For TiO2 (P6_3/mmc), find the pressure that gives a volume per atom of 23.5 Å³, to within 0.1 Å³. You compute each setting with Buckingham in LAMMPS. Only the settings 0, 2, 4, 6 and 8 GPa are available for runs.

The search begins at 0 GPa, which gives 25.5 Å³. The current value is too high. From physics we know that pressure lowers the volume per atom, so 4 GPa is the sensible next choice. It yields 24.4 Å³. The last two runs, joined by a straight line, suggest about 7.3 GPa. The closest available choice is 8 GPa, and it yields 23.5 Å³. This lies within the tolerance, so the search stops.

For reference, the table below repeats each run from this section in the order in which it was performed.

| pressure (GPa) | volume per atom (Å³) |
|---|---|
| 0 | 25.5 |
| 4 | 24.4 |
| 8 | 23.5 |